We search 14 crystals of space group I-4m2 that contain oxygen for a density of 6.158 g/cm³ within 0.070 g/cm³, running PBEsol in VASP on one candidate after another.

The mean atomic mass is known beforehand for each candidate:

```json
[
  {"candidate": "Zn3Cd2O5", "mean atomic mass (u)": 50.10},
  {"candidate": "LaEuVPO8", "mean atomic mass (u)": 41.73},
  {"candidate": "LaV2BiO8", "mean atomic mass (u)": 48.15},
  {"candidate": "VInSi2O8", "mean atomic mass (u)": 29.16},
  {"candidate": "Sr4MgCr3O10", "mean atomic mass (u)": 38.38},
  {"candidate": "LaGdAs2O8", "mean atomic mass (u)": 47.83},
  {"candidate": "FeSbO4", "mean atomic mass (u)": 40.27},
  {"candidate": "SnAsO4", "mean atomic mass (u)": 42.94},
  {"candidate": "SiGeSn2O8", "mean atomic mass (u)": 38.84},
  {"candidate": "K2PdPbO4", "mean atomic mass (u)": 56.98},
  {"candidate": "HfSiGeSnO8", "mean atomic mass (u)": 43.83},
  {"candidate": "Li2ScInO4", "mean atomic mass (u)": 29.71},
  {"candidate": "Lu2VPO8", "mean atomic mass (u)": 46.65},
  {"candidate": "Li2MgZrO4", "mean atomic mass (u)": 24.18}
]
```

Among crystals of space group I-4m2 that contain oxygen, those with a higher mean atomic mass mostly have a higher density, according to earlier results. We use this to choose the next candidate. Starting with LaEuVPO8, we obtain 5.004 g/cm³. The result falls short of the target. We move to a higher mean atomic mass and take K2PdPbO4 (56.98 u), which yields 6.385 g/cm³. That is too high, so the next candidate has a lower mean atomic mass: LaV2BiO8, at 48.15 u. It gives 5.473 g/cm³. The value undershoots, so we select Zn3Cd2O5, whose mean atomic mass of 50.10 u is higher. This gives 6.181 g/cm³. This crystal meets the target of 6.158 g/cm³, so the search ends after four runs.